How the volume per atom of Cs2ZnBr4 (Pnma) depends on strain along [010] under uniaxial stress: status of the search

The aim of this search is the strain along [010] under uniaxial stress that brings the volume per atom of Cs2ZnBr4 (Pnma) to 38.78 Å³ within 0.01 Å³. All runs use r2SCAN in VASP. For this question I am limited to the settings 0, +0.5, +1 and +1.5 %, and I cannot place runs between them.

I started at 0 %, which gives 38.59 Å³.
The value so far was too low. Since stretching a crystal usually gives it more volume, I moved to +1 %, on the side this points to, and obtained 38.78 Å³.
That is close enough to the target of 38.78 Å³, and the search ends here.